The question was which of 13 crystals of three elements had an effective hole mass of 2.86 mₑ, within 0.10 mₑ. The effective hole mass was calculated with LDA in GPAW, one candidate at a time. All structures used here had first been relaxed with HSE06+D3.

Earlier calculations had already given the band gap for every candidate. These values are collected below.

| candidate | structure | band gap (eV) |
|---|---|---|
| Ga8Se5S3 | P3m1 | 0.9 |
| SiBiTe3 | R-3 | 0.7 |
| CuCN | P6mm | 2.7 |
| AlGa3Te10 | P1 | 0.5 |
| GeSeS | P2_1/c | 1.6 |
| Al3GaTe10 | P1 | 0.7 |
| AgCN | P6mm | 2.0 |
| CaCl2O4 | Ccce | 2.7 |
| Ga2SnI6 | R3 | 1.8 |
| MoH3F3 | R3m | 2.2 |
| GeSeS | Pc | 1.6 |
| H3SeC4 | P2_1/c | 2.4 |
| ZrW2O8 | P-3m1 | 3.2 |

The selection was guided by earlier results for crystals of three elements, in which the effective hole mass was mostly larger where the band gap was larger.

The search began with GeSeS (P2_1/c), which gave 0.60 mₑ. Since the result was too low, the search moved to ZrW2O8, a crystal with a larger band gap of 3.2 eV. Its value was 4.59 mₑ. A linear estimate from the last two results placed the target near a band gap of 2.5 eV. The closest remaining candidate was H3SeC4, with 2.4 eV, which gave 2.92 mₑ. The crystal examined last was accordingly the one being looked for.